The aim is to find the strain along [0001] under uniaxial stress at which the density of W4MoN5 (P-6m2) reaches 14.767 g/cm³, within 0.010 g/cm³. Calculations with PBEsol in CP2K answer this. Only the settings 0, +1, +2 and +3 % are accessible in the calculations.

The search begins at 0 %, which gives 14.888 g/cm³. It is known that stretching a crystal usually lowers its density. With the current value too high, this fixes the side on which the next setting lies. The run at +1 % gave 14.826 g/cm³. Following a straight line through the two latest results, the target should lie near +2.0 %. The run is made at +2 % and yields 14.761 g/cm³. This value is within the tolerance. The search ends after three runs.